The task: find the pressure at which La2V2O9 (C2/m) has a density of 4.997 g/cm³, within 0.020 g/cm³. We use SevenNet-l3i5 in SevenNet for each run. Pick from 0, 2.5, 5, 7.5 and 10 GPa. Those are the only settings we can run.

Our first setting is 0 GPa. It gives 4.897 g/cm³.

The last value was too low. Since pressure raises the density, the right move is toward 5 GPa. The result there is 5.104 g/cm³.

The linear estimate from the last two runs is about 2.4 GPa. The nearest setting is 2.5 GPa. There we get 5.004 g/cm³.

That falls within the tolerance. We are done after three runs.